### Search over pressure for a target minimum direct gap in FeC5O5 (C2/c)

The question is at which pressure the minimum direct gap of FeC5O5 (C2/c) reaches 3.54 eV, within 0.01 eV. Calculations with LDA in SIESTA 5.4.2 answer it. The crystal structures were relaxed with r2SCAN+D3(BJ) before these calculations. Runs are available only at 0, 2, 4 and 6 GPa.

Starting at 0 GPa, the calculation gives 3.65 eV. The starting setting was the most extreme one available. Its value exceeded the target. Settings on the far side do not exist, so the search moved the other way. With 4 GPa, the value is 3.48 eV. A linear estimate from the last two runs puts the target near 2.6 GPa. The closest setting is 2 GPa, which gives 3.54 eV. No further runs are needed. The tolerance is met.

The table below lists all runs described above, in the order in which they were made.

| pressure (GPa) | minimum direct gap (eV) |
|---|---|
| 0 | 3.65 |
| 4 | 3.48 |
| 2 | 3.54 |